For BAs (zinc blende), a minimum direct gap of 3.162 eV is wanted, within 0.020 eV. The shear strain between [110] and [001] that gives it is found from PBEsol calculations in PySCF. Available settings: 0, +1.12, +2.25 and +3.38 %. No other settings can be run.

A first run at +3.38 % gives 2.844 eV.

Too low a value was returned by the first run. That run had been made at an extreme setting. For this reason the remaining candidates all lie on one side, and +2.25 % is taken next. The result is 3.005 eV.

The target is placed at about +1.1 % by a straight line through the last two runs. The run at +1.12 %, the nearest setting, gives 3.157 eV.

The tolerance is met, so no further runs are needed.